Matching the density of RbI (rock salt) to a goal through the share of I replaced by Br

At what share of I replaced by Br does the density of RbI (rock salt) come to 3.54 g/cm³, within 0.01 g/cm³? Calculations with PBEsol in VASP answer this. The available settings are limited to 0, 25, 50, 75 and 100 %.

Our first try is at 50 %, which gives 3.51 g/cm³. That is too low, and a single run doesn't tell us which way to go, so a second run is made at 75 %. It gives 3.46 g/cm³. From a straight line through the previous two runs, the estimate is about 35 %. The next run is at 25 %, as near to it as we can get, giving 3.56 g/cm³. Neither 25 % nor 50 %, which are neighbours among the settings, gives a result within the tolerance, although the target of 3.54 g/cm³ lies between their results. The closest is 25 %, with 3.56 g/cm³. A straight line between the two points reaches the target at about 35 %.